For TaNbCN (P3m1), the aim is a lattice parameter c of 5.453 Å within 0.002 Å, reached by varying the pressure. The runs use SCAN in VASP. Runs can be carried out at 0, 2.5, 5 and 7.5 GPa, and at no other setting.

The opening run is made at 0 GPa and gives 5.486 Å. It is known that pressure usually shortens the lattice parameters. As the result so far is too high, the search moves to 5 GPa, where the value is 5.460 Å. By a linear estimate through the last two points, the target lies at about 6.3 GPa. The next run therefore uses 7.5 GPa and gives 5.448 Å. The search concludes without success. The target of 5.453 Å lies between the values for the adjacent settings 5 GPa and 7.5 GPa, and both miss it by more than the tolerance. The closer value, 5.448 Å, belongs to 7.5 GPa. A linear estimate puts the required setting at about 6.5 GPa.